**Identifying a crystal of specified Young's modulus among crystals that contain titanium**

The task is to identify which of 14 crystals that contain titanium has a Young's modulus of 221.44 GPa, within 9.00 GPa. The Young's modulus is calculated with PET-OMat-S in UPET 0.3.1, one candidate at a time.

Values of the formation energy from earlier calculations are listed below for all candidates.

```
candidate	formation energy (eV/atom)
TiCo4Mo (F-43m)	-0.1159
TiTaNb2N4 (P4mm)	-1.1624
TiTa2Nb2N5 (P-6m2)	-1.2586
Hf2Ti2VN5 (I4mm)	-1.6200
TiRu2W (P4/mmm)	-0.2705
TiNbInC (P-6m2)	-0.5933
ZrHf2TiN4 (P2/m)	-1.7852
Ti3NbC4 (P-43m)	-0.1686
TiNbS4 (P2_1/c)	-1.0107
TiTaAl2Co4 (P4/mmm)	-0.4601
Ti2Mo2Si3Ge (Pm)	-0.3319
TiTa2VSi4 (P2/m)	-0.1447
TiCoCuRu (P4mm)	-0.1369
Ti2TaCo3 (Cm)	-0.1660
```

For crystals that contain titanium, earlier results indicate that the Young's modulus is mostly lower where the formation energy is higher. This trend is used to choose the next candidate.

Starting with TiTa2VSi4, one obtains a Young's modulus of 123.82 GPa. The value is below the target. A lower formation energy is therefore sought, and TiTaAl2Co4 (−0.4601 eV/atom) is calculated next, giving 181.19 GPa. The last two results, joined by a straight line, point to a formation energy of about −0.6814 eV/atom. Calculation for the nearest remaining candidate, TiNbInC with −0.5933 eV/atom, returns 218.11 GPa. It is thus the crystal that was sought, and the search ends here.